Our aim was to find a candidate among 11 crystals that contain titanium with a density within 0.30 g/cm³ of 5.60 g/cm³. The calculations were done one crystal at a time in MACE with MACE-MPA-0.

To guide the search, the table shows the known mean atomic mass of each candidate.

\begin{tabular}{lrr}
\hline
candidate & structure & mean atomic mass (u) \\
\hline
HfTi2CrN4 & Pmmm & 47.78 \\
CsYTi2O6 & P4/mmm & 41.35 \\
Ti3Al4W9 & C2 & 119.13 \\
Zr2HfTiPb4O12 & Amm2 & 71.48 \\
Zr2TiSe6 & Immm & 78.24 \\
ZrTi3N4O2 & Amm2 & 32.29 \\
Ti4PtSi3 & Pm & 58.85 \\
TiCoCu2 & Pmmm & 58.47 \\
Ti5Al6Rh & P4/mmm & 42.01 \\
TiTaNb2Re4 & P2\_1/m & 144.93 \\
ZrTiSe4 & Pmmn & 75.83 \\
\hline
\end{tabular}

Among crystals that contain titanium, earlier results show that a higher density is mostly found where the mean atomic mass is higher. This guided our choice. For TiCoCu2, our first candidate, we get a density of 7.61 g/cm³. This is too high, so next we tried a crystal with a lower mean atomic mass: CsYTi2O6, whose mean atomic mass is 41.35 u. It gives 5.52 g/cm³. So this is the crystal we were looking for.